The 10 crystals that contain aluminium are searched for an effective electron mass of 0.66 mₑ, within 0.02 mₑ, by calculating one candidate at a time with PBEsol in SIESTA. Structures had been relaxed with PBE before these calculations. Values of band gap for the candidates, taken from earlier calculations:

| candidate | band gap (eV) |
|---|---|
| AlIn3O6 (R3) | 1.4 |
| YAlO3 (R-3c) | 5.0 |
| AlGa4P5 (I-4) | 1.6 |
| ScAl5N6 (R3) | 3.8 |
| KZr2AlO6 (Amm2) | 3.2 |
| LaYAl2O6 (P-3m1) | 3.3 |
| Al3Ga2CuO8 (P1) | 0.4 |
| LaAlO3 (R-3c) | 3.9 |
| ScAl2BN4 (P3m1) | 2.3 |
| Sc2AlInO6 (R3) | 3.7 |

The choice is guided by earlier results for crystals that contain aluminium: where the band gap is larger, the effective electron mass is mostly larger as well.

The search starts with ScAl5N6, whose effective electron mass comes out as 0.84 mₑ. Since the value is too high, the search moves to a smaller band gap: KZr2AlO6 (3.2 eV), giving 0.65 mₑ. The value falls inside the tolerance, so the search stops with this crystal.